Search for a chosen density among crystals that contain tellurium

Calculations with PBE in VASP search 10 crystals that contain tellurium for a density of 4.121 g/cm³, within 0.100 g/cm³. One candidate is calculated at a time. The mean atomic mass of each candidate is already known. It is listed below.

| candidate | mean atomic mass (u) |
|---|---|
| Be2Te (antifluorite) | 48.5 |
| SiTe7 (P-43m) | 115.2 |
| Ga2PdTe2 (P4mm) | 100.2 |
| Be7Te (P3) | 23.8 |
| HgTe (P3m1) | 164.1 |
| Ga2Te2S (P-3m1) | 85.3 |
| Si5Te (P4/mmm) | 44.7 |
| Be5Te2 (P1) | 42.9 |
| NbTe2 (C2/m) | 116.0 |
| PdTe (NiAs type) | 117.0 |

Earlier results for crystals that contain tellurium show that those with a higher mean atomic mass mostly have a higher density. This trend guided the choice of candidates. The first candidate is Be7Te. Its density is 3.427 g/cm³. This falls short of the target. Be5Te2 is chosen next, since its mean atomic mass of 42.9 u is higher. The result is 4.070 g/cm³. The crystal meets the condition. The search took two runs.